Candidates from crystals of space group Pmn2_1 for a required transverse speed of sound

Which of 12 crystals of space group Pmn2_1 has a transverse speed of sound of 3.00 km/s, within 0.08 km/s? The transverse speed of sound is calculated with PET-OMAD-S in UPET, one candidate at a time. Table of mean nearest-neighbour distances for the candidates, taken from earlier calculations:

```
candidate	mean nearest-neighbour distance (Å)
Ga2AsP	2.376
YHO2	1.463
Cd2TeS	2.593
InPd2Bi	2.765
GaInTeS	2.594
BaSrCa2Sn2	3.294
InPd2Ge	2.567
Ge7C	2.231
Al2PN	2.020
WMoC	2.103
In2AsP	2.567
Al2AsP	2.388
```

Past results for crystals of space group Pmn2_1: where the mean nearest-neighbour distance is larger, the transverse speed of sound is mostly lower. Choosing candidates on that basis.

Run 1: In2AsP, with a transverse speed of sound of 2.28 km/s. Going to a smaller mean nearest-neighbour distance because the value is too low: Ge7C, mean nearest-neighbour distance 2.231 Å, result 2.80 km/s. From a linear estimate the target should lie at a mean nearest-neighbour distance of about 2.102 Å. The nearest candidate still untried is WMoC, at 2.103 Å, which gives 3.21 km/s. Nothing found after three runs. The results and the guiding rule place the wanted mean nearest-neighbour distance between 2.103 Å and 2.231 Å. No candidate left untried lies there. Nearest was Ge7C, with 2.80 km/s.